Find one of 12 crystals that contain lithium whose band gap is 3.62 eV, within 0.10 eV. You compute the candidates one after another using LDA in GPAW 26.7.0. You start from structures that were already relaxed with PBEsol.

You start from the known mean atomic masses of the candidates, listed below.

| candidate | mean atomic mass (u) |
|---|---|
| LiGa3 (Cu3Au type) | 54.0 |
| Li2Ta2SiGeO10 (C2) | 39.8 |
| LiCuAgSe2 (C2/m) | 67.3 |
| KLiZnTe2 (I-4m2) | 73.3 |
| Li2Pt3B (P4_332) | 101.7 |
| Na3LiS4 (P-3m1) | 25.5 |
| NaLi3Ga4S8 (P-4) | 36.2 |
| LiCuAgTe2 (C2/m) | 86.7 |
| Li2P2C (I4/mmm) | 17.6 |
| Li2ICl (P3m1) | 44.1 |
| LiHgAs3O6 (R3) | 48.0 |
| LiTaO3 (R-3) | 47.2 |

The choice follows a trend from earlier results for crystals that contain lithium. Where the mean atomic mass is higher, the band gap is mostly smaller.

The first candidate is KLiZnTe2, and its band gap comes out as 1.37 eV. Since the value falls short of the target, Li2Ta2SiGeO10 comes next, with a lower mean atomic mass of 39.8 u. It gives 3.73 eV. A straight line through the last two results puts the target at a mean atomic mass of about 41.4 u. Of the candidates left, Li2ICl comes nearest with 44.1 u, and it gives 3.67 eV. With 3.67 eV, Li2ICl is close enough to 3.62 eV, and you stop after three runs.